Target: a lattice parameter c of 17.576 Å for Ba2HgB2O6 (R-3m), within 0.050 Å, to be reached by adjusting the pressure. Runs use MACE-MPA-0 in MACE. Runs are possible only at 0, 2.5, 5 and 7.5 GPa.

First run at 0 GPa gives 18.357 Å. Next run: 2.5 GPa, chosen because the value is too high and pressure usually shortens the lattice parameters. It gives 17.939 Å. Following a straight line through the last two runs, about 4.7 GPa should hit the target. At 5 GPa, the nearest setting available, the result is 17.604 Å. This is within the tolerance, so the search ends.